Calculations with PBE in VASP 6.6.1 are used, one candidate at a time, to find which of 12 films that contain tin has a work function of 5.1 eV to within 0.1 eV.

Earlier calculations give the mean nearest-neighbour distance of each candidate, as listed below.

| candidate | crystal structure | film | mean nearest-neighbour distance (Å) |
|---|---|---|---|
| CuAg2Sn(100) | Pmn2_1 | 9.5 Å | 2.82 |
| CdSnP2(11-20) | R3m | 6.3 Å | 2.50 |
| SnPb2Bi3(100) | – | 9 Å, Pb at the surface | 3.14 |
| Li2Au3Sn(010) | C2/m | 8.4 Å | 2.76 |
| CuAuSn(001) | I4/mmm | 6.4 Å | 2.76 |
| Ni2AuSn(110) | Heusler | 6.6 Å | 2.64 |
| Ni3Sn2Sb2(001) | C2/m | 15.5 Å | 2.57 |
| Pd3Sn(111) | Cu3Au type | 11.7 Å | 2.83 |
| CuAuSn2(11-20) | P-3m1 | 8.6 Å | 2.70 |
| InAuSn(11-20) | P3m1 | 9.4 Å | 2.81 |
| Ni3Sn(100) | Pmmn | 6.4 Å | 2.57 |
| IrSnO4(100) | Cmmm | 10.0 Å | 2.00 |

The choice of the next candidate draws on earlier results for films that contain tin: there, a larger mean nearest-neighbour distance mostly accompanies a smaller work function.

First, Pd3Sn(111) is calculated, giving a work function of 4.7 eV.

To bring the value up, the next candidate is CuAuSn2(11-20), whose mean nearest-neighbour distance is smaller at 2.70 Å. The result is 4.4 eV.

Contrary to expectation, the value for CuAuSn2(11-20) moves away from the target. Clearly mean nearest-neighbour distance is not the only factor, and the search continues. Since the value is too low, a crystal with a smaller mean nearest-neighbour distance is chosen next. This is Ni3Sn2Sb2(001), with 2.57 Å, and it gives 4.2 eV.

The result for Ni3Sn2Sb2(001) moved away from the target, against the rule of thumb, so mean nearest-neighbour distance is not all that counts. The search continues. Next comes IrSnO4(100), chosen for its smaller mean nearest-neighbour distance of 2.00 Å because the last result was too low, and it yields 6.5 eV.

The result is too high, so the next candidate should have a larger mean nearest-neighbour distance: CdSnP2(11-20), at 2.50 Å, which gives 5.1 eV.

Since the result is close enough to the target of 5.1 eV, this is the crystal sought, found after five runs.